Which strain along [001] under uniaxial stress brings the effective electron mass of ZrHf3O8 (I-42m) to 0.83 mₑ, within 0.01 mₑ? Calculations with PW91, done in SIESTA, settle this. Before these calculations, the structures had been relaxed with PBEsol. The available settings are -3, -2, -1 and 0 %. No other setting can be run.

Run 1 is at -2 %. It gives 0.78 mₑ. The value is too low. One run does not show the direction. A second run at 0 % gives 0.84 mₑ. This is close enough. The search stops. Exactly 0.83 mₑ lies at about -0.33 %, interpolated between the runs.